The question here is at which biaxial strain in the (10-10) plane the mean nearest-neighbour distance of Hf (hcp) reaches 3.1036 Å, within 0.0030 Å. Calculations with PBEsol in VASP answer it. Keep in mind that we can only run the calculations at -1.5, -0.75, 0, +0.75 and +1.5 %, so the answer has to be one of those settings.

A first run at 0 % gives 3.0895 Å.

The current result is too low, and stretching a crystal usually moves its atoms apart. Putting those two together, the next setting to try was +0.75 %. It gave 3.1053 Å. That is within the tolerance, so the search stops here.